# Finding the biaxial strain in the (100) plane that gives PtSn2SeS5 (Cm) a chosen band gap

The task is to find the biaxial strain in the (100) plane at which PtSn2SeS5 (Cm) has a band gap of 1.09 eV. A deviation of 0.01 eV is allowed. Each run uses r2SCAN+rVV10 in VASP. Before these calculations, all structures were relaxed with PBE+D3(BJ). The calculations can be done only at 0, +1, +2 and +3 %.

The first setting tried is +2 %. It yields 1.07 eV.

This value is too low. One run does not show which way to go. So we make a second run at +1 %. It gives 1.05 eV.

A straight line through the last two runs reaches the target at about +3.0 %. The nearest available setting is +3 %. It gives 1.09 eV.

The value lies within the tolerance. We stop after three runs.